## A target density of states near the Fermi level among crystals that contain tungsten

Using Quantum ESPRESSO 7.5 with PBE, the workflow calculates the density of states near the Fermi level of 14 crystals that contain tungsten one by one until it finds a value of 0.76 states/eV per atom, within 0.03 states/eV per atom.

The mean atomic mass of every candidate is already known and is listed in the table below.

```
candidate  structure  mean atomic mass (u)
TiW6            Fmmm                 164.4
Nb2WCN2         Immm                  68.3
ReW3        P4_2/mmc                 184.4
VWN2           P-6m2                  65.7
W2Si3Ge         P4mm                  87.4
TiW2B6          R-3m                  53.4
TaW             P2/m                 182.4
HfWSi4          C2/m                  79.1
VWCN            Pmm2                  65.2
Ta2W2CN3        P3m1                  98.0
TiWPC          P-6m2                  68.7
MnWO4           Cmmm                  50.5
Nb3W2Mo         P3m1                 123.7
WMo3            Cmme                 117.9
```

For crystals that contain tungsten, a higher mean atomic mass has mostly been found together with a higher density of states near the Fermi level in earlier results. The search uses this to decide which candidate to calculate next.

1. The first calculation, for Nb3W2Mo, yields 0.64 states/eV per atom.
2. Since the result lies below the target, a crystal with a higher mean atomic mass is taken next: TiW6, at 164.4 u, which gives 0.62 states/eV per atom.
3. Contrary to the rule of thumb, TiW6 lands further from the target, so the mean atomic mass cannot be the only factor. The search goes on. Since the result lies below the target, a crystal with a higher mean atomic mass is taken next: ReW3, at 184.4 u, which gives 0.77 states/eV per atom.

Since the result lies within the tolerance around the target of 0.76 states/eV per atom, this crystal is the one sought, and the search is complete.